Runs with PBEsol in GPAW are used to pin down the biaxial strain in its plane at which the minimum direct gap of WTeSe (single layer) equals 1.644 eV, to within 0.030 eV. Only -2, -1, 0, +1 and +2 % are on offer as run settings.

Starting at 0 %, the result is 1.509 eV. The value is below the target. With only one point the direction is unknown, so we try -2 %, which gives 1.790 eV. On a straight line through the last two results, the target would lie at about -1.0 %. The nearest setting to hand is -1 %. It gives 1.644 eV. That is near enough to 1.644 eV. Search finished after three runs.